Identification of a crystal with a given volume per atom among crystals that contain oxygen

The aim is to identify, among 15 crystals that contain oxygen, a crystal with a volume per atom within 0.3 Å³ of 8.6 Å³. The volume per atom is obtained with SevenNet-0+D3(BJ) in SevenNet 0.13.0 for a single candidate at a time.

As a guide, the table below gives the mean atomic mass, which is known for every candidate:

```
candidate	structure	mean atomic mass (u)
TaPb2BiO6	Amm2	90.03
BaSrTi2O6	P4/mmm	41.67
La2YTaO7	Cmmm	59.97
SiGeO4	Pnc2	27.45
TiP2O6F2	P-3m1	22.16
Ba2ZrHfO6	P4/mmm	64.04
Al3InO6	Pc	29.18
TaGaO4	C2/m	52.44
ZrTiO4	Pmmm	33.85
ScVO4	I4_1/a	26.65
Lu4NbInO10	Cc	66.72
SiGeN2O	Cc	28.95
Al2O3	R-3c	20.39
ZrCdO3	R3c	50.33
KCuO	I4/mmm	39.55
```

Within crystals that contain oxygen, earlier calculations show that a larger volume per atom mostly accompanies a higher mean atomic mass. Candidates are chosen with this in mind.

The search begins with Lu4NbInO10. Its volume per atom is calculated to be 15.2 Å³. A lower mean atomic mass is called for, as the last value was too high. For TiP2O6F2, with a mean atomic mass of 22.16 u, the calculation gives 13.1 Å³. This is too high, so a crystal with a lower mean atomic mass is taken next: Al2O3, whose mean atomic mass is 20.39 u. It gives 8.6 Å³. This value agrees with the target of 8.6 Å³ within the tolerance, so this crystal is the one sought.